The lattice parameter b of TaSiSnC (Pmm2) depends on the pressure. Target: 3.02 Å, tolerance 0.01 Å. Each run is a PBEsol calculation in VASP 6.6.1. The run grid is fixed at 0, 2.5, 5, 7.5 and 10 GPa. Points between these settings cannot be run.

We begin at 0 GPa and get 3.05 Å. The value so far is too high. Since pressure usually shortens the lattice parameters, the next setting is 5 GPa. It gives 2.99 Å. A linear estimate puts the target near 2.5 GPa. The run at 2.5 GPa, the nearest available, gives 3.02 Å. This is within the tolerance. The search ends after three runs.